The goal is a linear thermal expansion coefficient at 300 K of 21.76 ×10⁻⁶/K, within 0.40 ×10⁻⁶/K, found among 12 crystals of space group Pm-3m that contain sulfur. The linear thermal expansion coefficient at 300 K of each candidate is calculated in turn with PET-OMAD-S in UPET.

For reference, the table below gives the formation energy of the candidates, taken from earlier calculations.

```json
[
  {"candidate": "Sr4TeS3", "formation energy (eV/atom)": -2.0112},
  {"candidate": "Y4SeS3", "formation energy (eV/atom)": -2.0669},
  {"candidate": "La4P3S", "formation energy (eV/atom)": -1.6263},
  {"candidate": "Mg3PbS4", "formation energy (eV/atom)": -1.1225},
  {"candidate": "La4SeS3", "formation energy (eV/atom)": -2.0071},
  {"candidate": "YPb3S4", "formation energy (eV/atom)": -0.8835},
  {"candidate": "Mg4Se3S", "formation energy (eV/atom)": -1.3084},
  {"candidate": "K8Se3S", "formation energy (eV/atom)": -1.0867},
  {"candidate": "Sc4SeS3", "formation energy (eV/atom)": -1.9298},
  {"candidate": "Sr3CaS4", "formation energy (eV/atom)": -2.1917},
  {"candidate": "BaCa3S4", "formation energy (eV/atom)": -2.0852},
  {"candidate": "La4PS3", "formation energy (eV/atom)": -1.9468}
]
```

Among crystals of space group Pm-3m that contain sulfur, a higher formation energy has mostly gone with a larger linear thermal expansion coefficient at 300 K in earlier results. That guides the choice here. The first candidate is BaCa3S4. Its linear thermal expansion coefficient at 300 K comes out at 15.16 ×10⁻⁶/K. The result is too low. We move to La4P3S, whose formation energy is higher at -1.6263 eV/atom, and get 12.45 ×10⁻⁶/K. This time the formation energy misled, and the result for La4P3S moved away from the target. The search goes on. Since the result is too low, we turn to K8Se3S, which has a higher formation energy (-1.0867 eV/atom). It gives 31.98 ×10⁻⁶/K. Drawing a straight line through the last two results, the target should lie near a formation energy of -1.3691 eV/atom. The closest remaining candidate is Mg4Se3S (-1.3084 eV/atom), which gave 17.37 ×10⁻⁶/K. By a linear estimate, the target needs a formation energy of about -1.2418 eV/atom. Among the remaining crystals, Mg3PbS4 is closest at -1.1225 eV/atom. Its result is 21.53 ×10⁻⁶/K. That matches 21.76 ×10⁻⁶/K within the tolerance, so this is our crystal.